Question: which of 10 crystals of three elements has a transverse speed of sound of 2.1 km/s, within 0.1 km/s? Transverse speed of sound was calculated one candidate at a time with MACE-MPA-0 in MACE. For reference, here is the volume per atom of every candidate, taken from earlier calculations:

```json
[
  {"candidate": "VCrNi8", "structure": "P4/m", "volume per atom (Å³)": 11.139},
  {"candidate": "TaNbN2", "structure": "P-6m2", "volume per atom (Å³)": 10.911},
  {"candidate": "Ta2Hg2O7", "structure": "Fd-3m", "volume per atom (Å³)": 13.576},
  {"candidate": "CsCaI3", "structure": "Cmcm", "volume per atom (Å³)": 46.057},
  {"candidate": "Cd2Bi2O7", "structure": "Fd-3m", "volume per atom (Å³)": 14.539},
  {"candidate": "Zn3Cd5S8", "structure": "Cm", "volume per atom (Å³)": 23.826},
  {"candidate": "AlNiRu", "structure": "Cmcm", "volume per atom (Å³)": 12.919},
  {"candidate": "Ta3V3N4", "structure": "P4mm", "volume per atom (Å³)": 10.915},
  {"candidate": "AlIr2Si2", "structure": "P-3m1", "volume per atom (Å³)": 15.096},
  {"candidate": "TlCu7O4", "structure": "C2/m", "volume per atom (Å³)": 14.915}
]
```

In crystals of three elements, the volume per atom and transverse speed of sound have mostly moved in opposite directions in earlier results: a larger volume per atom, a lower transverse speed of sound. That is used to pick the next candidate. I started with Cd2Bi2O7. Result: 2.6 km/s. Above target, so the next candidate has a larger volume per atom: Zn3Cd5S8 at 23.826 Å³. It gives 2.1 km/s. That is close enough to 2.1 km/s to be within the tolerance, so this crystal is the one sought.